**Finding the biaxial strain in the (100) plane that gives Pb2TeS (Pmm2) the wanted volume per atom**

Question: at which biaxial strain in the (100) plane does Pb2TeS (Pmm2) reach a volume per atom of 33.193 Å³, to within 0.100 Å³? The answer comes from MACE-MPA-0 calculations run in MACE. Keep in mind that results exist only at -3, -1.5, 0, +1.5 and +3 %.

At 0 %, the first result is 32.571 Å³. So far the result is too low. We know that stretching a crystal usually gives it more volume, so the search moves to +1.5 %. That run gives 33.187 Å³. That result is within the tolerance, which ends the search.